**Matching a set Young's modulus: survey of crystals that contain gallium**

This memo sets out a search among 8 crystals that contain gallium for a Young's modulus of 64.0 GPa within 4.0 GPa, calculating one candidate at a time with MACE-MPA-0 in MACE.

Previous calculations provide the formation energy for each candidate, as follows.

```
candidate            formation energy (eV/atom)
Ga3InB4O12 (R32)                         -2.235
Ga3InAs4 (Cm)                            -0.306
AlGa2Sb3 (Imm2)                          -0.168
AlGa2As3 (Imm2)                          -0.398
Sc2Al4GaInO12 (P-1)                      -2.776
GaTlAsP (I-4m2)                          -0.082
Ta3Nb3Ga2 (Pmm2)                         -0.173
MgGa2N2 (R-3m)                           -0.446
```

For crystals that contain gallium, previous results indicate that the Young's modulus is mostly lower where the formation energy is higher. The choice of the next candidate follows this trend.

Ga3InB4O12 was calculated first and gives 187.2 GPa. Since the value is too high, the search moves to a higher formation energy and takes AlGa2Sb3 (-0.168 eV/atom), which yields 66.0 GPa. That identifies the crystal sought. The search is complete after two runs.